**Control of the mean nearest-neighbour distance of Ti2CuW3 (C2) by pressure**

Calculations with PET-OMAD-S in UPET were used to find the pressure at which Ti2CuW3 (C2) has a mean nearest-neighbour distance of 2.58 Å, within 0.01 Å. Only the settings 0, 3, 6 and 12 GPa can be computed.

The initial run at 0 GPa resulted in 2.62 Å. So far the result is too high. It is known that pressure usually brings the atoms closer together. The search therefore moves to 6 GPa. There the value is 2.60 Å. A linear estimate from the last two runs places the target near 12.0 GPa. We used the nearest available setting, 12 GPa, and obtained 2.58 Å. This lies within the tolerance of the target value. No further runs are needed.